**Adjusting the volume per atom of GaCuO2 (P6_3/mmc) by varying the strain along [0001] under uniaxial stress**

The question here is which strain along [0001] under uniaxial stress gives GaCuO2 (P6_3/mmc) a volume per atom of 11.023 Å³, to within 0.006 Å³. Calculations with PBEsol, run in SIESTA, are used to answer it. Calculations are available only at the following settings: -1, 0, +1 and +2 %.

Run 1 is made at 0 %. It gives 11.057 Å³. The present result is too high, and stretching a crystal usually gives it more volume. This points to -1 % as the next setting. There the value comes out at 11.022 Å³. This value satisfies the tolerance, so the protocol stops at this point.